### The volume per atom of crystals of space group P-3m1 and the selection of a candidate

Which of 11 crystals of space group P-3m1 has a volume per atom of 42.4 Å³, within 0.7 Å³, is settled here by calculating the candidates one after another with PBE in VASP 6.6.1. Each candidate's mean atomic mass is known in advance, as the following table shows.

```
candidate  mean atomic mass (u)
Zr5Hf2B                  102.99
LiAl3O                    20.78
Hf3H4                     77.07
GaAs2                     73.19
Sc2SnSe5                  75.43
KFeO2                     31.74
Ru2C3                     47.63
Zr2Pb2O3                  92.12
Al3BAs2                   40.27
Cd3I2                    118.21
Zn2SnN3                   48.58
```

Within crystals of space group P-3m1, earlier results show that the volume per atom is mostly larger where the mean atomic mass is higher. This tendency guides the selection. A first calculation for Ru2C3 yields 9.7 Å³. To bring the value up, the next candidate is Cd3I2, whose mean atomic mass is higher at 118.21 u. The result is 42.5 Å³. With this result inside the tolerance, the search among crystals ends after two runs.